Which strain along [001] under uniaxial stress brings the density of Gd2CuO4 (I4/mmm) to 8.092 g/cm³, within 0.006 g/cm³? PET-OMat-S calculations in UPET 0.3.1 are made at several settings to find out. Runs are available only at -1.5, -1, -0.5 and 0 %.

At −0.5 %, the first result is 8.076 g/cm³. So far the value was too low. The next setting, −1.5 %, lies on the side indicated by the fact that stretching a crystal usually lowers its density. Its result was 8.133 g/cm³.

A straight line through the last two runs reaches the target at about −0.78 %. The nearest available setting, −1 %, gives 8.105 g/cm³. Between the adjacent settings −1 % and −0.5 %, the result passes the target of 8.092 g/cm³. Both values miss the tolerance. The best available is −1 %, giving 8.105 g/cm³. Interpolating linearly, the target would be reached at about −0.78 %.